### Searching crystals that contain sulfur for a crystal with a target minimum direct gap

This search looks through 11 crystals that contain sulfur for a minimum direct gap of 4.6 eV, within 0.1 eV. I ran HSE06@PBE calculations in GPAW for one candidate after another. Structural relaxation was done separately, with PBEsol, before these runs.

For every candidate, the mean atomic mass was known beforehand. It is listed below.

```
candidate    structure  mean atomic mass (u)
Zr2Se3S             C2                  75.2
Ba3SrTaNbS9       P3m1                  70.8
Ta2S5             Pmmn                  74.6
Ba2MgSO6         Fm-3m                  42.7
BeS          NiAs type                  20.5
Rb2S3N2O3           Pm                  34.3
MgZn2S3           Imm2                  41.9
BeCd3Se2S2        P3m1                  71.0
MgZnHgS3          P3m1                  64.4
MgCd2S3         Pmn2_1                  57.6
Mg2Hg2SeS3        P3m1                  78.1
```

Earlier results for crystals that contain sulfur link the two properties: a higher mean atomic mass mostly means a smaller minimum direct gap. I pick the candidate accordingly.

1. Starting candidate: MgZn2S3, result 3.7 eV.
2. To bring the value up, I picked BeS, with a lower mean atomic mass (20.5 u), and got 4.5 eV.

That matches the target of 4.6 eV within the tolerance, so this is the crystal I was after.